### Finding the biaxial strain in the (001) plane that gives Li2AlNiO4 (C2/m) a chosen mean nearest-neighbour distance

Our task is to find the biaxial strain in the (001) plane at which Li2AlNiO4 (C2/m) has a mean nearest-neighbour distance of 1.9409 Å, within 0.0010 Å. Calculations with PBEsol, run in VASP 6.6.1, will answer it. The choice is restricted to -1.5, -0.75, 0, +0.75 and +1.5 %, since these are the only settings at which a run can be made.

Starting at 0 %, we find 1.9368 Å. We are below the target, and one run cannot show the way. A second run, at -1.5 %, gives 1.9442 Å. A linear estimate from the last two runs puts the target near -0.83 %. The nearest setting we can use is -0.75 %, and it gives 1.9408 Å. This is within the tolerance, and the search ends here after three runs.